For Na2PtH4 (I4/mmm), we seek the biaxial strain in the (100) plane that brings the mean nearest-neighbour distance to 1.897 Å, allowing a deviation of 0.001 Å. The values come from VASP calculations with PBEsol. Calculations are available at -3, -1.5, 0, +1.5 and +3 % and at no other settings.

Starting at 0 % gives a value of 1.887 Å. With the current result too low, the next step follows from the fact that stretching a crystal usually moves its atoms apart. That step is +3 %, and its value is 1.897 Å. With this result inside the tolerance, the search stops here, having taken two runs.